Finding the biaxial strain in the (001) plane that gives AlNi2Cu3 (Pm) the wanted volume per atom

Task: find the biaxial strain in the (001) plane at which the volume per atom of AlNi2Cu3 (Pm) reaches 12.12 Å³, within 0.04 Å³. Each trial is a PBE calculation in VASP 6.6.1. The settings that can be run are -2.4, -1.2, 0, +1.2 and +2.4 %, and nothing in between.

The search begins at 0 %, which gives 12.04 Å³. So far the result is too low, and it is known that stretching a crystal usually gives it more volume. The search therefore continues with +2.4 % and obtains 12.41 Å³.

The target lies between the results at 0 % and +2.4 %, so the next run is at +1.2 %, between the two. It gives 12.22 Å³. No setting meets the tolerance. The target of 12.12 Å³ lies between the results for 0 % and +1.2 %, two neighbouring settings, but neither is close enough. The closer one is 0 %, with 12.04 Å³. A straight line between the two results reaches 12.12 Å³ at about +0.5 %.